Finding the strain along [111] under uniaxial stress at which LaAlO3 (cubic perovskite) reaches a wanted volume per atom

For LaAlO3 (cubic perovskite), we ask which strain along [111] under uniaxial stress gives a volume per atom of 11.03 Å³, with a tolerance of 0.02 Å³, and answer it with PET-OMAD-S runs in UPET. Runs can be performed at -3, -1.5, 0, +1.5 and +3 %, but not at any intermediate setting.

Starting at 0 %, we obtain 10.92 Å³.

So far the value is too low. We know that stretching a crystal usually gives it more volume, so the search continues with +3 % and obtains 11.12 Å³.

Fitting a straight line to the last two runs gives about +1.6 %. Running at +1.5 %, the nearest setting, yields 11.03 Å³.

That result meets the target of 11.03 Å³ within the tolerance, and we stop after three runs.

All the runs described above appear in the following table, in the order in which they were made.

| strain (%) | volume per atom (Å³) |
|---|---|
| 0 | 10.92 |
| 3 | 11.12 |
| 1.5 | 11.03 |